Which of 11 crystals that contain nitrogen reaches a density of 2.373 g/cm³, within 0.200 g/cm³? To answer this, I computed the density of one candidate at a time with PBE in SIESTA. The candidates and their known mean atomic masses are shown in the table below.

| candidate | structure | mean atomic mass (u) |
|---|---|---|
| Ga3InN4 | Pm | 48 |
| Zr2Ti2VN5 | R-3m | 40 |
| Zr5Hf2N7 | C2/m | 65 |
| B2SbN | P3m1 | 39 |
| ZrGeN2 | P4/mmm | 48 |
| Zr7HfN8 | C2/m | 58 |
| MgGeN2 | P2_1/c | 31 |
| Zn2SiGeN4 | Pc | 36 |
| NbMoN | P3m1 | 68 |
| Al4P3N | P-43m | 27 |
| GaInAsN | Cm | 68 |

For crystals that contain nitrogen, previous results indicate that the density is mostly higher when the mean atomic mass is higher. This guided my selection.

I started the search with Zr7HfN8, whose density came out as 7.938 g/cm³. That is too high. Moving to a lower mean atomic mass, I calculated Al4P3N, whose mean atomic mass is 27 u, and found 2.486 g/cm³. This crystal is therefore the one I was looking for.